Among 13 point defects in crystals that contain arsenic, the search looks for one with a change in volume per atom of 5.37 %, within 0.20 %. Each candidate is calculated separately with r2SCAN in GPAW.

The table below collects the distance to the site's neighbours of all candidates, as obtained in earlier calculations.

\begin{tabular}{lrrr}
\hline
candidate & crystal structure & defect & mean distance to neighbours (Å) \\
\hline
BAs & zinc blende & 3.7\% Te & 2.22 \\
V6SiAs & Pm-3 & Al-doped, cell of 32 atoms & 2.67 \\
Ga3SbAs2 & P3m1 & 16.7\% Sn & 2.81 \\
Nb3AsP2 & Imm2 & 25\% Pb & 2.75 \\
AlAs & zinc blende & 12.5\% Sn & 2.64 \\
NbAs & I4\_1md & P-doped, cell of 36 atoms & 2.58 \\
Ga6SbAs2P3 & P3m1 & 16.7\% Fe & 2.41 \\
Al3Ga2As5 & R3m & Ge-doped, cell of 30 atoms & 2.52 \\
ZnSnAs2 & I-42d & 12.5\% S & 2.55 \\
Al6SbAs4P & C222 & 12.5\% Te & 2.70 \\
In4As3P & Cm & 8.33\% Si & 2.57 \\
In2B2AsP3 & Pm & 12.5\% Cd & 2.47 \\
Ga6SbAs5 & R3 & 20\% Si & 2.41 \\
\hline
\end{tabular}

The choice of candidate follows a trend from earlier results for point defects in crystals that contain arsenic: where the distance to the site's neighbours is larger, the change in volume per atom is mostly larger as well.

1. For P-doped NbAs, the first candidate, the result is −0.47 %.
2. With the value too low, Ga3SbAs2 with 16.7% Sn follows, with a larger distance to the site's neighbours of 2.81 Å. It yields 5.31 %.

The result is close enough to the target, and the search stops at this crystal.